**Tuning the minimum direct gap of ZnCdCl4 (single layer) by varying the biaxial strain in its plane**

In this example, the biaxial strain in its plane is sought at which the minimum direct gap of ZnCdCl4 (single layer) reaches 3.878 eV, within 0.010 eV. The question is answered by calculations with PW91 in GPAW. A different method, PBE, had been used to relax the crystal structures before these calculations were made. For this question, the settings at which runs can be carried out are 0, +1, +2 and +3 %, and no others.

At 0 %, the first run gives 3.990 eV.

The search was started at an extreme setting, and the result came out too high. Only one direction is left open. With +1 %, the next run yields 3.950 eV.

If a straight line is drawn through the last two results, the target is reached at about +2.8 %. The run is made at the nearest available setting, +3 %, and gives 3.844 eV.

The next setting is found with a straight line through the last two runs, which meets the target at about +2.4 %. At +2 %, the nearest setting available, a value of 3.901 eV is obtained.

For the target of 3.878 eV, the two neighbouring settings +2 % and +3 % bracket the value, but each misses it by more than the tolerance. The closest result is therefore taken: 3.901 eV, obtained with +2 %. A linear estimate places the target at about +2.4 %.